Using r2SCAN in GPAW, we calculate the minimum direct gap of 9 crystals of space group R3m one by one until one reaches 1.44 eV within 0.06 eV. The structures used here had been relaxed with PBEsol.

The mean atomic mass is available for all candidates:

```
candidate	mean atomic mass (u)
ZnAlPS	38.85
Mg2Hg2TeSe3	101.79
CdZnS2	60.48
BePbSeS	81.81
AlInAs2	72.91
CaTiO2F2	26.32
AlInP2	50.94
Cs2TeI3Cl3	97.83
Tl3SbS3	118.73
```

Among crystals of space group R3m, a higher mean atomic mass has mostly gone with a smaller minimum direct gap in earlier results, and the choice follows this. Run 1, CdZnS2: 1.86 eV. The result is above the target, so the next candidate has a higher mean atomic mass. BePbSeS, at 81.81 u, gives 2.53 eV. The result for BePbSeS runs against the rule of thumb, showing that mean atomic mass is not the only factor. We continue. Since the value is too high, we pick Tl3SbS3, whose mean atomic mass is higher at 118.73 u. The result is 1.47 eV. That matches the target of 1.44 eV, so this crystal is the one sought. The search ends after three runs.